**Screening crystals that contain gallium by their mean nearest-neighbour distance**

We want a crystal with a mean nearest-neighbour distance of 2.5226 Å, give or take 0.0200 Å, from a set of 9 crystals that contain gallium. Each candidate gets its own PET-OMAD-S calculation in UPET. The candidates and their known mean atomic mass are as follows.

| candidate | structure | mean atomic mass (u) |
|---|---|---|
| YGaSbP | Pmm2 | 77.84 |
| Ga5InAs5N | P3m1 | 71.00 |
| AlGa2InP4 | Amm2 | 50.64 |
| ScGa4InN6 | Cm | 43.56 |
| Al2Ga2In4Sb5As3 | Pm | 92.89 |
| GaC | P6_3/mmc | 40.87 |
| AlGa4In3N8 | Pm | 47.65 |
| GaAl3As4 | P-43m | 56.29 |
| AlGa4InN6 | P3m1 | 42.06 |

The choice is guided by earlier results for crystals that contain gallium. There, crystals with a higher mean atomic mass mostly had a larger mean nearest-neighbour distance. The first candidate is ScGa4InN6. Its mean nearest-neighbour distance comes out at 1.9725 Å. The value falls short, so we pick YGaSbP, with a higher mean atomic mass of 77.84 u. Its result is 2.5362 Å. Found it after two runs. The search ends.